## Target mean nearest-neighbour distance for MgO (rock salt): scan of biaxial strain in the (001) plane

The mean nearest-neighbour distance of MgO (rock salt) is to reach 2.1176 Å within 0.0020 Å. The biaxial strain in the (001) plane needed is found by calculations with MACE-MPA-0 in MACE. Only the settings -1.5, -1, -0.5 and 0 % are available for runs.

First run at 0 % gives 2.1282 Å. Current value: too high. Because stretching a crystal usually moves its atoms apart, the search moves to -1 % and obtains 2.1070 Å. A straight line through the last two results points to about -0.50 %. The nearest setting, -0.5 %, gives 2.1176 Å. That matches 2.1176 Å within tolerance, and the search stops here, after three runs.